The task is to find the biaxial strain in the (001) plane at which TaNbO5 (Pmn2_1) has a band gap of 3.85 eV, within 0.02 eV. The calculations use HSE06@PBE in GPAW. The structures were relaxed with PBEsol before these calculations. Results can be obtained at -3, -1.5, 0, +1.5 and +3 % only.

At 0 %, the first calculation gives 3.99 eV. The value is too high. A single run gives no direction, so the next try is at -1.5 %. The result is 3.91 eV. The linear estimate from the last two runs is about -2.6 %. The next run uses the nearest available setting, -3 %, and gives 3.84 eV. This lies within the tolerance. The search ends after three runs.